To identify which of 11 crystals of space group R3 reaches a formation energy of −2.22 eV/atom within 0.02 eV/atom, the formation energy is calculated candidate by candidate with WC as implemented in GPAW. The following table gives the mean atomic mass of every candidate, which is known in advance.

```
candidate   mean atomic mass (u)
Li2NbBiO6                     41
HfZn2GeO6                     48
ScGa3O6                       35
YGa2InO6                      44
Na2TaNbO6                     42
ScGa2InO6                     40
HfZn2SnO6                     52
ScAlGa2O6                     31
ScAlGaInO6                    35
ScGaIn2O6                     44
Li2TaNbO6                     38
```

For crystals of space group R3, it is known from earlier results that the formation energy is mostly higher where the mean atomic mass is higher. This relation served as a guide in the search. For Li2TaNbO6, the first crystal calculated, the formation energy comes out as −2.70 eV/atom. To raise the result, a crystal with a higher mean atomic mass is selected: HfZn2GeO6 (48 u). Its calculation yields −2.12 eV/atom. The result lies above the target. Accordingly, YGa2InO6, whose mean atomic mass of 44 u is lower, is calculated next and gives −2.21 eV/atom. This crystal meets the target within the tolerance and is thus the one being looked for.